**Dependence of the mean nearest-neighbour distance of NbN (WC type) on biaxial strain in the (10-10) plane**

For NbN (WC type), the biaxial strain in the (10-10) plane that gives a mean nearest-neighbour distance of 2.1990 Å within 0.0020 Å is determined with PBE, using VASP 6.6.1. Only the settings -2.4, -1.6, -0.8 and 0 % are available for runs.

A first run is made at −0.8 % and gives 2.2225 Å.

The value obtained so far is too high. Since stretching a crystal usually moves its atoms apart, −1.6 % was run next, and 2.2104 Å was obtained.

A linear estimate from the last two runs places the target at about −2.35 %. The run is made at −2.4 %, the nearest available setting, and gives 2.1985 Å.

The target of 2.1990 Å is thereby met within the tolerance. No further runs are needed.

The runs described above are collected in the following table in chronological order.

| strain (%) | mean nearest-neighbour distance (Å) |
|---|---|
| −0.8 | 2.2225 |
| −1.6 | 2.2104 |
| −2.4 | 2.1985 |